### Finding a target density among crystals of space group P4/mmm

This search goes through 16 crystals of space group P4/mmm, calculating the density of each in turn with PBEsol in SIESTA, until one reaches 10.07 g/cm³ within 0.20 g/cm³.

Listed below: the known mean atomic mass of all candidates.

| candidate | mean atomic mass (u) |
|---|---|
| Cd4CuPt | 118.04 |
| Ti3Zn2W | 76.37 |
| Ca2ZrTaO6 | 44.83 |
| Sr2ZrHfO6 | 54.09 |
| HfCrN2 | 64.62 |
| BaZr2PbO6 | 62.30 |
| Y2PBr3 | 74.75 |
| TiTaC2 | 63.21 |
| KCu4Se3 | 66.27 |
| In2Ni | 96.11 |
| BaNa2NCl | 46.55 |
| Ba2LaNbO6 | 60.25 |
| CuMo | 79.75 |
| AlSb | 74.37 |
| MgZnSe2 | 61.91 |
| NiRh | 80.80 |

For crystals of space group P4/mmm, a higher mean atomic mass has mostly gone with a higher density in earlier results. The choice is guided by that.

For Sr2ZrHfO6, the first candidate, the density is 6.46 g/cm³. Too low. Turning to a higher mean atomic mass, the next candidate is NiRh (80.80 u), which gives 11.14 g/cm³. From the last two results, a straight line points to a mean atomic mass near 74.69 u. Running Y2PBr3, at 74.75 u, gives 4.35 g/cm³. Linear estimate: a mean atomic mass near 79.85 u. The closest remaining candidate is CuMo at 79.75 u, which yields 9.95 g/cm³. This is the crystal that was looked for. It meets 10.07 g/cm³, and the search needed four runs.